# Screening crystals that contain aluminium for a target Debye temperature

The task is to find, among 12 crystals that contain aluminium, one with a Debye temperature of 544.4 K to within 20.0 K. I run PET-OMat-S in UPET 0.3.1 for one candidate after another. I list below the known volume per atom of the candidates, as obtained in earlier calculations.

```
candidate             volume per atom (Å³)
Y4Sc3AlN8 (P2/m)                     12.77
Al2SbAs (R3m)                        26.81
Al2Ga5InSb2P6 (Fmm2)                 23.60
AlPt (R-3m)                          15.20
Sc4AlGa3N8 (P3m1)                    13.04
SrAlPt (P-6m2)                       25.06
AlCoAg2 (P3m1)                       15.36
ScAlIn2N4 (Fmmm)                     11.60
AlAs (rock salt)                     18.70
Al3Ni2Ru (P4/mmm)                    12.60
Al8CoPtRh4Ru2 (I4mm)                 13.44
Al2GaBN4 (I-4)                        9.58
```

For crystals that contain aluminium, earlier results link a larger volume per atom to a lower value of Debye temperature in most cases. I pick candidates with this in mind. For SrAlPt, the first candidate, the Debye temperature comes out as 167.2 K. The result is below the target. Next is AlPt, with a smaller volume per atom of 15.20 Å³, which gives 234.1 K. Too low, so I move to a smaller volume per atom and pick Al2GaBN4 (9.58 Å³). The result is 921.8 K. From the last two results, a linear estimate puts the target at a volume per atom of about 12.66 Å³. Among the remaining crystals, Al3Ni2Ru is closest with 12.60 Å³. It gives 527.1 K. That matches the target of 544.4 K within the tolerance, and I stop after four runs.